**Setting strain along [001] under uniaxial stress for a target density in Sb2Se3 (Pnma)**

The question is at which strain along [001] under uniaxial stress the density of Sb2Se3 (Pnma) reaches 5.850 g/cm³, within 0.004 g/cm³. Calculations with MACE-MPA-0+D3(BJ) in MACE answer it. Each run must use one of the settings -2, -1, 0, +1 and +2 %.

The search starts at 0 %. The value there is 5.828 g/cm³.
The value so far is too low. It is known that stretching a crystal usually lowers its density. The next setting is chosen on the side this points to. That setting is -1 %. It gives 5.849 g/cm³.
This value counts as a match for the target of 5.850 g/cm³. The search ends here.